Task: find the strain along [111] under uniaxial stress at which Li2Se (antifluorite) has a c-axis lattice thermal conductivity at 300 K of 12.3 W/(m K), within 0.2 W/(m K). The runs use PET-MAD-S 1.6 in UPET. We can run the calculation at -2, -1, +1 and +2 % only.

We begin at +2 % and get 9.2 W/(m K). The first run sat at an end of the range. Its value was too low. So only the settings on one side are left. We try +1 % next and get 10.4 W/(m K). From the last two runs, a straight line puts the target at about -0.6 %. The nearest setting is -1 %. There we get 12.2 W/(m K). This meets the target 12.3 W/(m K). No further runs are needed.